Adjusting the pressure to reach a target volume per atom in Mg2FeH6 (Fm-3m)

Our goal is a volume per atom of 6.67 Å³ for Mg2FeH6 (Fm-3m), within 0.07 Å³, and the setting we can change is the pressure. We find it by running LDA calculations in ABINIT. It helps to know from the start that runs are possible only at 0, 5, 10 and 20 GPa and at no setting in between.

To start, we run the calculation at 0 GPa. It gives 6.88 Å³.

Let us use what we know from physics. The current value is too high, and pressure lowers the volume per atom. That points us toward 10 GPa, and the calculation gives 6.27 Å³.

A straight line through the last two runs reaches the target at about 3.4 GPa. The nearest setting available is 5 GPa, and it gives 6.54 Å³.

The search ends without a matching setting. The target of 6.67 Å³ lies between the results for 0 GPa and 5 GPa, which are neighbouring settings, but neither result is within the tolerance. The closer of the two is 5 GPa, with 6.54 Å³. A straight line between the two results would reach the target at about 3.1 GPa.